### Selection among crystals of space group Amm2 by minimum direct gap

Which of 13 crystals of space group Amm2 has a minimum direct gap of 3.4 eV, within 0.1 eV, is determined by calculating the minimum direct gap of one candidate at a time with r2SCAN in VASP 6.6.1.

The candidates and their known mean atomic mass are listed below.

| candidate | mean atomic mass (u) |
|---|---|
| AlGaIn2AsP3 | 62 |
| AlGaIn2Sb4 | 102 |
| ZnHg3S4 | 99 |
| Al5GaN6 | 24 |
| ZrPN3 | 33 |
| Y3BiSe2O4 | 70 |
| In4AsP3 | 78 |
| Al3BP4 | 27 |
| Ca2TiPbO6 | 43 |
| MgSiSb2O8 | 35 |
| WMoO6 | 47 |
| KZr2AlO6 | 34 |
| ZrGeO3 | 42 |

The selection relies on a trend seen in earlier results for crystals of space group Amm2: a higher mean atomic mass mostly accompanies a smaller minimum direct gap.

The first candidate is In4AsP3, with a calculated minimum direct gap of 0.7 eV. With the value too low, the next choice is Al5GaN6, whose mean atomic mass of 24 u is lower. The calculation gives 3.4 eV. This lies within the tolerance, which identifies this crystal as the one sought.